## Finding the strain along [010] under uniaxial stress that gives In4SbAs2P (Amm2) a target uniaxial stress

This workflow searches for the strain along [010] under uniaxial stress that brings the uniaxial stress of In4SbAs2P (Amm2) to 1.0 GPa (tolerance 0.1 GPa). Each run is a PBE calculation in GPAW. No intermediate settings are available, as runs are limited to -1.6, -0.8, +0.8 and +1.6 %.

The search begins with a run at −1.6 %. The result is −1.1 GPa. Because more stretching needs more tensile stress and the current value is too low, the workflow selects −0.8 % as the next setting. It returns −0.5 GPa. Since the value has moved towards the target but not reached it, +0.8 % is tried next, with a result of 0.5 GPa. A straight line through the last two runs reaches the target at about +1.60 %. The nearest available setting is +1.6 %, which gives 1.0 GPa. The result is close enough to 1.0 GPa, and the search stops here after four runs.